The search looks among 10 crystals that contain selenium for one with a formation energy of -1.756 eV/atom, within 0.010 eV/atom. Each candidate is calculated in turn with PBEsol in GPAW.

Each candidate's mean atomic mass is known beforehand, as listed below.

```
candidate	structure	mean atomic mass (u)
GeSb2Te3Se	Imm2	111
LiAsSe2	P4/mmm	60
In2Ag2Te3Se	C2	113
ZnCd3Te2Se2	Cmm2	102
Sr2SeSO2	Cc	53
ZnCu2SnTeSe2S	P1	79
TaBiSe4	Cmmm	118
AlInSe3	C2/m	76
Zn2Pb2Se3S	Pm	102
Pd4Te3SeS4	P1	85
```

Earlier results for crystals that contain selenium suggest a rule. A higher mean atomic mass mostly comes with a higher formation energy. Candidates were chosen with this in mind.

The search begins with AlInSe3, which gives -0.604 eV/atom. This is too high. A crystal with a lower mean atomic mass is next. This is Sr2SeSO2, with a mean atomic mass of 53 u. It gives -1.755 eV/atom. This crystal is the one sought. The search needed two runs in total.